### Finding a target volume per atom among crystals that contain lead

This search goes through 13 crystals that contain lead until one reaches a volume per atom of 21.897 Å³ within 0.600 Å³. Calculations use PBEsol in VASP, one candidate at a time.

For all candidates, the mean atomic mass is known in advance:

```
candidate            mean atomic mass (u)
SrFePb2S6 (I-42m)                      75
Pb5Te2Se2S (Imm2)                     148
CdPb3Te2SeS (P1)                      138
CaZr2PbO6 (Pmm2)                       53
SiPb7 (P3m1)                          185
V10Si3Pb3 (P-62m)                      76
NbGe2Pb2C (P3m1)                      111
Y2ZrPbO6 (R32)                         57
Si3Ge2Sn2PbC4 (P1)                     60
Zr3Hf2Pb (P-6m2)                      140
Ti3SnPb2O9 (P4/mmm)                    55
La2HfPbO6 (R-3)                        76
LaPbBi2 (P4/mmm)                      191
```

Earlier results for crystals that contain lead show that those with a higher mean atomic mass mostly have a larger volume per atom. This guides the choice of the next candidate. Starting with CdPb3Te2SeS, we obtain a volume per atom of 28.515 Å³. Since the value is too high, we choose NbGe2Pb2C, whose mean atomic mass is lower at 111 u. The result is 21.939 Å³. This crystal meets the target of 21.897 Å³ within tolerance, so the search stops.